## Bulk modulus of crystals that contain tin: selection of a candidate

The question is which of 13 crystals that contain tin has a bulk modulus within 7.0 GPa of 136.5 GPa. PET-OMAD-S+D3(BJ) calculations in UPET are done for one candidate at a time. The table below lists the formation energy of each candidate, taken from earlier calculations.

<table>
<tr><th>candidate</th><th>formation energy (eV/atom)</th></tr>
<tr><td>Si2SnC3 (P3m1)</td><td>0.18</td></tr>
<tr><td>Ge5SnC6 (P31m)</td><td>0.42</td></tr>
<tr><td>Si4SnC5 (R3m)</td><td>0.00</td></tr>
<tr><td>Si5SnC6 (P3m1)</td><td>-0.05</td></tr>
<tr><td>Zn2SiSnN4 (Pc)</td><td>-0.56</td></tr>
<tr><td>Rb2GeSnBr6 (P4/mmm)</td><td>-1.34</td></tr>
<tr><td>SnC7 (P-43m)</td><td>1.26</td></tr>
<tr><td>HfSnCl8 (P-1)</td><td>-1.48</td></tr>
<tr><td>SiSnC2 (P3m1)</td><td>0.36</td></tr>
<tr><td>Si5SnC6 (Cm)</td><td>-0.06</td></tr>
<tr><td>Ge3Sn3N8 (P-6)</td><td>-0.04</td></tr>
<tr><td>Ge5SnN8 (Pm)</td><td>-0.17</td></tr>
<tr><td>GeSnBi4Se8 (Cm)</td><td>-0.36</td></tr>
</table>

Among crystals that contain tin, a higher formation energy has mostly gone together with a higher bulk modulus in earlier results, and the choice was made accordingly.

1. For the first candidate, Si2SnC3, the result is 184.9 GPa.
2. Since the value is too high, the next candidate should have a lower formation energy. GeSnBi4Se8 (-0.36 eV/atom) is chosen and gives 40.5 GPa.
3. A straight line through the last two results puts the target at a formation energy of about 0.00 eV/atom. Of the crystals left, Si4SnC5 comes nearest, at 0.00 eV/atom, and gives 199.3 GPa.
4. A straight line through the last two results puts the target at a formation energy of about -0.14 eV/atom. Of the candidates left, Ge5SnN8 comes nearest, with -0.17 eV/atom, and it gives 133.5 GPa.

This is the crystal being searched for, and the search ends after four runs.